Determination of the biaxial strain in the (11-20) plane that sets the Fermi velocity of AgPd (P3m1)

Calculations with PBE in GPAW 26.7.0 determine which biaxial strain in the (11-20) plane brings the Fermi velocity of AgPd (P3m1) to 4.188 ×10⁵ m/s, within 0.007 ×10⁵ m/s. The available settings are restricted to -2.4, -1.2, 0, +1.2 and +2.4 %.

The search starts at 0 %, which gives 4.236 ×10⁵ m/s. Since the value is too high and its dependence on the setting is not yet known, a second run is made at -2.4 %. It gives 4.126 ×10⁵ m/s.

Fitting a straight line to the last two results puts the target near -1.0 %. The run is made at -1.2 %, the nearest available setting, and gives 4.187 ×10⁵ m/s. This is within the tolerance of the target, and the search stops after three runs.